We searched 9 crystals with the antifluorite structure that contain carbon for one with a density of 5.554 g/cm³ (within 0.400 g/cm³). Candidates were calculated one after another with PBE in VASP. For each candidate, the mean atomic mass was known beforehand:

| candidate | mean atomic mass (u) |
|---|---|
| Si2C | 23 |
| In2C | 81 |
| Pd2C | 75 |
| Pt2C | 134 |
| Ba2C | 96 |
| Hf2C | 123 |
| Sn2C | 83 |
| Mg2C | 20 |
| Sr2C | 62 |

Earlier results had shown that, for crystals with the antifluorite structure that contain carbon, the mean atomic mass and density mostly rise together, a higher mean atomic mass going with a higher density. This informed the choice.

The first candidate was Mg2C, and its density came out as 2.480 g/cm³.

Since the result was too low, we chose Sr2C, with a higher mean atomic mass (62 u). Its result was 4.033 g/cm³.

Joining the last two results by a straight line gave a mean atomic mass of about 103 u. We took Ba2C, the nearest remaining candidate at 96 u, and got 5.284 g/cm³.

That matched the target of 5.554 g/cm³, and no further crystals were checked.